I searched for the strain along [0001] under uniaxial stress at which the minimum direct gap of CdZnS2 (P3m1) is 2.844 eV, give or take 0.008 eV, using GLLB-SC in GPAW 26.7.0. For the geometries, I used structures relaxed with PBEsol. For the setting itself, the options are limited to -3.6, -2.4, -1.2 and 0 %.

I started at 0 %, which gave 2.724 eV. Because the starting run was at the edge of the settings and fell short, the candidates narrowed to one side. Running −1.2 % gave 2.790 eV. Drawing a straight line through the last two results puts the target near −2.2 %, so I went to the closest setting, −2.4 %, and got 2.842 eV. Since that falls inside the tolerance, no further runs were needed. In total it took three runs.